## Transverse strain of Co2RuO4 (Imma) as a function of strain along [010] under uniaxial stress

For Co2RuO4 (Imma), the transverse strain is to be brought to −0.51 % within 0.06 % by choosing the strain along [010] under uniaxial stress. Runs use PBE in the unnamed code. The choice is restricted to -2, -1, +1 and +2 %.

A first run is made at −1 %. It gives 0.32 %. The value so far is too high. Since a crystal that is stretched in one direction usually shrinks across it, the next setting is +1 %, on the side this points to. It gives −0.31 %.

A straight line through the two latest points meets the target at roughly +1.6 %. Next is +2 %, the nearest available, giving −0.62 %. Closest result: +2 %, at −0.62 %. It is still outside the tolerance. The target of −0.51 % falls between the results for the neighbouring settings +1 % and +2 %, and a straight line between them reaches it at about +1.6 %. No setting fits.